**Target lattice parameter a for Te2SeO9 (P-3m1): a search over pressure**

Question: what pressure gives Te2SeO9 (P-3m1) a lattice parameter a of 5.198 Å, within 0.009 Å? The runs below use PET-OMat-S as implemented in UPET 0.3.1. Available settings: 0, 4, 8, 12 and 16 GPa. Calculations at other settings are not possible.

Run one, at 0 GPa: 5.343 Å. The value so far is too high. Since pressure usually shortens the lattice parameters, I moved to 8 GPa, which gives 5.239 Å. Fitting a straight line to the last two runs, I expect the target near 11.2 GPa. The run at 12 GPa, the nearest option, gives 5.198 Å. It matches the target of 5.198 Å within the tolerance. Search complete.